The aim here is to find the biaxial strain in the (001) plane at which the in-plane stress of Co3RhRu4 (Pmm2) reaches 9.90 GPa, to within 1.00 GPa. This was done with calculations using PBEsol in VASP 6.6.1. Only a fixed set of settings was available for the calculations, namely -2, -1, +1 and +2 %, so the answer has to be one of these.

At −2 %, the first calculation gives −12.40 GPa. It is known that more stretching needs more tensile stress. As the result up to this point was too low, this pointed towards +1 %, which gave 5.45 GPa. A linear estimate from the last two runs puts the target at roughly +1.7 %, so the next run was at +2 %, the closest setting available. It gives 10.35 GPa. This lies close enough to the target of 9.90 GPa, and the search was therefore stopped after three runs.

All the calculations mentioned so far are collected in the table below, in chronological order.

| strain (%) | in-plane stress (GPa) |
|---|---|
| −2 | −12.40 |
| 1 | 5.45 |
| 2 | 10.35 |